We want to find the strain along [0001] under uniaxial stress at which Si5Ge4C (R3m) has a volume per atom of 19.47 Å³, give or take 0.02 Å³. The runs use MACE-MPA-0 in MACE. The set of settings that can be run is fixed to -2, -1, 0, +1 and +2 %.

Running at +2 % first, we obtain 19.78 Å³. Running +1 % next gives 19.67 Å³. This setting was chosen because the value was too high and stretching a crystal usually gives it more volume. A straight line through the last two runs reaches the target at about -0.8 %. The nearest available setting is -1 %, which gives 19.46 Å³. Since the value is within the tolerance, the workflow stops at this point.